Finding a crystal with a set mean nearest-neighbour distance among crystals that contain hafnium

Which of 9 crystals that contain hafnium reaches a mean nearest-neighbour distance of 2.469 Å, within 0.030 Å? We answer this with PET-OMat-S in UPET, calculating one candidate at a time. We already know the mean atomic mass of every candidate, as the following table shows.

```
candidate  structure  mean atomic mass (u)
HfTiSnN3        I4mm                    65
HfSiC2        P6_3mc                    58
HfTa2CrN4       P3m1                    81
Hf2NbVO8        Pmm2                    52
HfFeSi          Pnma                    87
SrHfSb2S2       P4mm                    96
LaZrHf2         Pmm2                   147
HfNbN2         P-6m2                    75
ZrHfO4         I-4m2                    56
```

Earlier results for crystals that contain hafnium show that those with a higher mean atomic mass mostly have a larger mean nearest-neighbour distance. This guides the choice among the candidates.

The search begins with ZrHfO4, which gives 2.075 Å. The result falls short of the target. We pick HfFeSi, with a higher mean atomic mass of 87 u, and obtain 2.460 Å. This crystal meets the target, and the search ends.